Here the volume per atom of GaP (zinc blende) should come out at 25.22 Å³, within 0.40 Å³. The unknown is the share of P replaced by Sb. We search for it with PBE runs in GPAW 26.7.0. The available settings are 0, 25, 50, 75 and 100 %. No others can be run.

We start at 25 %. The result is 23.28 Å³.

The value is below the target. To find out which way to move, we add a run at 0 %. This gives 21.31 Å³.

On a straight line through the last two results, the target lies at about 50 %. At 50 %, the nearest available setting, we get 25.38 Å³.

This meets the target of 25.22 Å³. We stop here.